Target change in volume per atom of Sr2AlSbO6 (Fm-3m): determination of the required pressure

At which pressure does the change in volume per atom of Sr2AlSbO6 (Fm-3m) come to -9.33 %, within 0.30 %? This is answered by PET-OMAD-S calculations carried out in UPET 0.3.1. Runs are restricted to 5, 10, 15 and 20 GPa, and no other settings can be used.

The calculation at 5 GPa yields -2.81 %.

The opening run at the outermost setting gave too high a value. The search was accordingly continued on the only side left, with 15 GPa, for which -7.34 % was obtained.

A straight line through the last two runs reaches the target at about 19.4 GPa. The nearest available setting is 20 GPa, which gives -9.24 %.

The search ends at 20 GPa, where -9.24 % is obtained, meeting the target of -9.33 % after three runs.

A complete list of the runs, in chronological order, is given below.

```
pressure (GPa)  change in volume (%)
5                              -2.81
15                             -7.34
20                             -9.24
```